### Target density: candidates from crystals of space group Pm that contain sulfur

Aim: find among 9 crystals of space group Pm that contain sulfur one whose density is 7.3 g/cm³, within 0.1 g/cm³. Candidates are run one by one with MACE-MPA-0 in MACE.

The mean atomic mass is available for all the candidates, as follows.

```
candidate     mean atomic mass (u)
MgCd5Se3S3                    76.6
MgZn5Se3S3                    57.0
La8Se3S3N4                    83.4
Zn4TeSe2S                     72.4
MgHg5Se3S3                   113.4
Sn2Pb2Te2SeS                 127.3
Cd2Pb2Te2SeS                 125.7
Zn8Te3Se2S3                   72.5
Hg4Te2SeS                    146.1
```

Among crystals of space group Pm that contain sulfur, a higher mean atomic mass has mostly gone with a higher density in earlier results. The search uses this as a guide.

1. First up is MgCd5Se3S3, which gives 4.6 g/cm³.
2. Since that is too low, Hg4Te2SeS is run next for its higher mean atomic mass (146.1 u). It gives 7.3 g/cm³.

That is the one. Two runs in all.